A search through crystals with the cubic perovskite structure for a given maximum zone-centre phonon frequency without LO shift

The task is to pick out, among 9 crystals with the cubic perovskite structure, one with a maximum zone-centre phonon frequency without LO shift of 669 cm⁻¹, within 6 cm⁻¹. Each candidate is calculated in turn with SevenNet-l3i5 in SevenNet 0.13.0.

The table below gathers the volume per atom of each candidate, taken from earlier calculations.

| candidate | volume per atom (Å³) |
|---|---|
| MgTiO3 | 11.3 |
| AlCoO3 | 9.5 |
| YAlO3 | 10.3 |
| LaFeSe3 | 22.1 |
| KTaO3 | 13.1 |
| BaSnO3 | 14.7 |
| LaAuO3 | 14.4 |
| TiBiO3 | 12.3 |
| CaTiO3 | 11.8 |

In earlier calculations on crystals with the cubic perovskite structure, a larger volume per atom has mostly been accompanied by a lower maximum zone-centre phonon frequency without LO shift, which gives the search a sensible direction.

To start with, CaTiO3 is calculated and gives 554 cm⁻¹.

Being too low, the result points towards a smaller volume per atom, so AlCoO3 is tried next. Its volume per atom is 9.5 Å³, and it yields 666 cm⁻¹.

That falls inside the tolerance, so this is the crystal the search set out to find.